Calculations with PBE in FLEUR MaX-R8.1, made for one candidate at a time, are used to identify which of 13 crystals of space group P3m1 has an effective hole mass of 0.542 mₑ, within 0.020 mₑ. Structural relaxation preceded the calculations and was carried out with PBEsol.

Earlier calculations give the band gap of each candidate, as listed below.

```
candidate  band gap (eV)
ZnHgS2              0.49
ScInBN3             1.19
MgZn2S3             2.37
AlGaInP3            1.16
SiC5                1.15
YAlO3               2.95
BaInAs              0.55
Mg3SbP              0.65
Si3Ge               0.39
Zn3TeS2             0.34
ScGaSb2             0.52
Al2SbAs             0.33
ScAlB2N4            1.97
```

Guided by earlier results for crystals of space group P3m1, in which a larger band gap mostly came with a larger effective hole mass, the search picks its candidates accordingly.

The first candidate is Zn3TeS2, with a calculated effective hole mass of 0.243 mₑ. This is too low, so a crystal with a larger band gap comes next: SiC5, whose band gap is 1.15 eV. It gives 0.536 mₑ. Since its value falls within the tolerance, this crystal is the one sought.